Goal: among 10 crystals of three elements, one with a longitudinal speed of sound of 6.635 km/s, within 0.100 km/s. Candidates run one by one with MACE-MPA-0 in MACE 0.3.16.

Earlier calculations give the mean nearest-neighbour distance of each candidate:

\begin{tabular}{lrr}
\hline
candidate & structure & mean nearest-neighbour distance (Å) \\
\hline
Sc3BiO6 & R32 & 2.1234 \\
Zr3GeO8 & Cmmm & 2.0132 \\
MnCd4Te5 & Imm2 & 2.8311 \\
AuPO2 & R-3m & 2.0851 \\
IrRu3O8 & Immm & 1.9790 \\
AgIrW2 & Pmm2 & 2.7529 \\
ZrHf3N4 & C2/m & 2.2551 \\
YAl3O6 & R3 & 1.9204 \\
GaInN2 & P3m1 & 2.0143 \\
TaMoC2 & P-3m1 & 2.2330 \\
\hline
\end{tabular}

The choice is guided by earlier results for crystals of three elements: where the mean nearest-neighbour distance is larger, the longitudinal speed of sound is mostly lower.

First candidate: MnCd4Te5, longitudinal speed of sound 3.149 km/s.

The value lies below the target, and a candidate with a smaller mean nearest-neighbour distance is taken: Sc3BiO6 (2.1234 Å), which gives 6.299 km/s.

The last two results, joined by a straight line, reach the target at a mean nearest-neighbour distance of approximately 2.0479 Å. The next candidate is therefore GaInN2 (2.0143 Å), giving 5.595 km/s.

The result for GaInN2 goes the wrong way. Mean nearest-neighbour distance does not decide everything. Search goes on. With the result too low, YAl3O6 is calculated next, as its mean nearest-neighbour distance of 1.9204 Å is smaller. The value obtained is 8.384 km/s.

By a straight line through the last two points, the target lies near 1.9793 Å in mean nearest-neighbour distance. IrRu3O8 (1.9790 Å) is nearest and gives 6.636 km/s.

This crystal lies within tolerance of the target, and the search is complete.